### Matching a set change in volume per atom within gold-doped crystals

Using r2SCAN in VASP 6.6.1, the change in volume per atom is calculated candidate by candidate until one of the 14 gold-doped crystals comes within 0.200 % of 3.785 %. Each candidate's distance to the site's neighbours comes from earlier calculations and is shown in the following table.

| candidate | crystal structure | defect | mean distance to neighbours (Å) |
|---|---|---|---|
| MnAl2O4 | spinel | Au-doped, cell of 28 atoms | 2.1409 |
| HgCdTe2 | P3m1 | Au-doped, cell of 36 atoms | 2.7300 |
| TiPtSi | half-Heusler | Au-doped, cell of 24 atoms | 2.5884 |
| Al4CuPt3 | R3 | Au-doped, cell of 32 atoms | 2.6534 |
| Li2AgSn | F-43m | Au-doped, cell of 32 atoms | 2.8124 |
| ZnHgS2 | P6_3mc | Au-doped, cell of 32 atoms | 2.4571 |
| SrPd2Ge2 | I4/mmm | Au-doped, cell of 25 atoms | 2.5906 |
| ZrCuSi2 | P4/nmm | Au-doped, cell of 32 atoms | 2.5751 |
| Rb2Pd3Se4 | Fddd | Au-doped, cell of 36 atoms | 2.5966 |
| MnPt5P | P4/mmm | Au-doped, cell of 28 atoms | 2.5809 |
| MgSiN2 | R-3m | Au-doped, cell of 28 atoms | 2.2722 |
| Mg3CuO4 | Pm-3m | Au-doped, cell of 32 atoms | 2.2550 |
| Cd6Se5S | R3 | Au-doped, cell of 24 atoms | 2.5816 |
| Zr2Rh | I4/mcm | Au-doped, cell of 24 atoms | 2.8573 |

Within gold-doped crystals, earlier results point to a smaller change in volume per atom for those with a larger distance to the site's neighbours, in most cases. This serves as a guide in the search.

A first calculation for Au-doped ZrCuSi2 yields a change in volume per atom of 1.391 %. Too low. The search turns to Au-doped Mg3CuO4, whose distance to the site's neighbours of 2.2550 Å is smaller, and finds 3.684 %. For Au-doped Mg3CuO4, the result of 3.684 % meets the target. In total, two runs were needed.